A search was made for the biaxial strain in the (001) plane that brought the effective electron mass of ZrTiO4 (Cm) to 1.1 mₑ, within 0.1 mₑ, using calculations with PBEsol in VASP 6.6.1. Only the settings 0, +1, +2 and +3 % were accessible to the calculations.

At 0 %, the initial calculation yielded 1.9 mₑ. Because the opening run sat at an extreme of the range and its result exceeded the target, the search continued from the one side left open. Setting +1 % was tried next and yielded 1.4 mₑ. A straight line through the last two results reached the target at about +1.6 %. The nearest available setting was +2 %, which gave 1.1 mₑ. As this was within the tolerance, the search stopped at that point.